My question here is which of 9 crystals of space group P-4m2 that contain lead reaches a bulk modulus of 65.82 GPa, with a tolerance of 3.00 GPa. I answered it by calculating candidates one after another with PET-OMat-S in UPET.

The table below gives the mean nearest-neighbour distance for each candidate, as obtained in earlier calculations.

| candidate | mean nearest-neighbour distance (Å) |
|---|---|
| Ba2Mg4Pb3Sb | 3.11 |
| Ni3Pt3Pb2 | 2.79 |
| Ca2Sn2Pb3Sb | 3.43 |
| Y2MnFePb2 | 2.94 |
| Fe3Co3Pb2C2 | 2.11 |
| Si14GePb | 2.39 |
| Ge3Pb | 2.60 |
| GeSnPbC | 2.44 |
| Y2MnIrPb2 | 2.94 |

In earlier results for crystals of space group P-4m2 that contain lead, the mean nearest-neighbour distance and the bulk modulus have mostly moved in opposite directions, a larger mean nearest-neighbour distance going with a lower bulk modulus. I follow this trend in picking the next candidate.

I began with Ni3Pt3Pb2, for which the bulk modulus comes out as 155.37 GPa.

Too high. The next choice is therefore Ca2Sn2Pb3Sb, with a larger mean nearest-neighbour distance of 3.43 Å. Its result is 38.50 GPa.

Too low. The next choice is therefore Ba2Mg4Pb3Sb, with a smaller mean nearest-neighbour distance of 3.11 Å. Its result is 33.11 GPa.

With Ba2Mg4Pb3Sb the value went the wrong way, against the expected tendency. Clearly the mean nearest-neighbour distance does not settle the matter alone, and the search goes on. Since the value falls short of the target, the next candidate should have a smaller mean nearest-neighbour distance. I chose Y2MnFePb2 (2.94 Å) and obtained 64.83 GPa.

This crystal is the one sought, and four runs were enough to find it.